We want to find the biaxial strain in the (100) plane that brings the in-plane stress of Si7Ge9 (Pm) to 1.382 GPa, with a tolerance of 0.100 GPa, using CHGNet 0.3.0 calculations in the chgnet package. The setting cannot be varied freely here, because results can be obtained at -2.4, -1.2, +1.2 and +2.4 % and at no other values.

Our first run is made at +1.2 %, and it gives 0.611 GPa.

So far the value is too low. Since more stretching needs more tensile stress, the next setting should lie on the side that corrects this, and we therefore try +2.4 %, which gives 1.335 GPa.

This falls within the tolerance, and with it the search ends after two runs in all.